Using r2SCAN+rVV10 in the unnamed plane-wave code, we will search for the thickness of a film with (110) faces at which the net spin moment per atom of FeNi2 (I4/mmm) comes to 1.57 μB, allowing a deviation of 0.01 μB. The structures used here were relaxed beforehand with a different method, PBEsol. Before you choose, check which settings are available. The calculations exist only for 3.5, 5.2, 7 and 8.7 Å.

At 7 Å, the first run comes out at 1.47 μB. The value is too low. To learn which way to move, we need a second point, so we run at 8.7 Å and get 1.45 μB. The result got worse, which means the direction was wrong. A run at 5.2 Å, on the other side, gives 1.50 μB. Right direction, not far enough. So the next setting is 3.5 Å, and the result is 1.57 μB. This result is close enough to the target of 1.57 μB, and the search stops here after four runs.